## Finding a target band gap among crystals that contain oxygen

The aim is to find, among 11 crystals that contain oxygen, one with a band gap of 4.71 eV, within 0.20 eV. Candidates are calculated one by one with revPBE+D3(BJ) in SIESTA.

Earlier calculations give the volume per atom of each candidate:

| candidate | volume per atom (Å³) |
|---|---|
| Al2O3 (R-3c) | 8.52 |
| MgSnO2 (P2_1/m) | 15.69 |
| Ga2O3 (C2/m) | 10.88 |
| MgO (rock salt) | 9.38 |
| SnO2 (rutile) | 12.75 |
| In2O3 (R-3c) | 13.29 |
| Mg2ZnO3 (P-3m1) | 9.53 |
| Na2CO3 (C2/m) | 11.45 |
| RbClO3 (R3m) | 17.91 |
| ZnPb3O4 (P4mm) | 18.04 |
| BeO (wurtzite) | 6.89 |

The choice follows a trend seen in earlier results for crystals that contain oxygen: where the volume per atom is larger, the band gap is mostly smaller.

First calculated: Al2O3, at 6.20 eV. The result exceeds the target. Next is a crystal with a larger volume per atom, Ga2O3 (10.88 Å³), which gives 2.03 eV. The straight line through the last two results reaches the target at a volume per atom of about 9.36 Å³, and MgO (9.38 Å³) is closest among those left. It gives 4.77 eV. This is the crystal that was looked for, after three runs.